## Finding the share of K replaced by Ag at which K (fcc) reaches a chosen mean nearest-neighbour distance

Our question concerns K (fcc): what share of K replaced by Ag brings its mean nearest-neighbour distance to 4.069 Å, give or take 0.060 Å? To find out, we run PBE calculations in VASP 6.6.1. The set of possible settings is fixed: runs can be made at 25, 50, 75 and 100 %, but not at any other value.

As a starting point we take 100 %, and the result is 2.933 Å.

Run one took an extreme setting and fell short. Settings on one side are all that is left. Trying 50 % gives 3.576 Å.

A linear estimate from the last two runs puts the target at roughly 12 %. The nearest setting available is 25 %, which gives 4.091 Å.

This lies within the tolerance of the target, so the search ends here.